Which of 11 crystals that contain oxygen has a minimum direct gap of 3.3 eV within 0.1 eV? Minimum direct gap is calculated one candidate at a time with r2SCAN in the unnamed code.

Known formation energies of the candidates, taken from earlier calculations, are listed below.

| candidate | formation energy (eV/atom) |
|---|---|
| Be4Te3O (P-43m) | −0.6566 |
| Sr2NbBiO6 (Amm2) | −2.5691 |
| Cs2O (Pnma) | −1.0660 |
| Ba3ZrHf2O9 (P4/mmm) | −3.6357 |
| SrSn2PbO6 (Pmm2) | −2.0067 |
| SnSO5 (Pnma) | −1.4047 |
| TiSiO4 (P2) | −3.0731 |
| Sc2AlInO6 (P-6m2) | −3.0950 |
| MgZrO3 (P4mm) | −3.0227 |
| Li2NbSbO6 (R-3) | −2.3040 |
| LiTa2AgO6 (R3) | −2.5616 |

The search is guided by earlier results for crystals that contain oxygen: where the formation energy is higher, the minimum direct gap is mostly smaller.

SnSO5 first. Its minimum direct gap comes out as 1.5 eV. Since the target is undershot, the next candidate is MgZrO3, whose formation energy is lower at −3.0227 eV/atom, and it returns 3.3 eV. Close enough to 3.3 eV, so this is the crystal sought.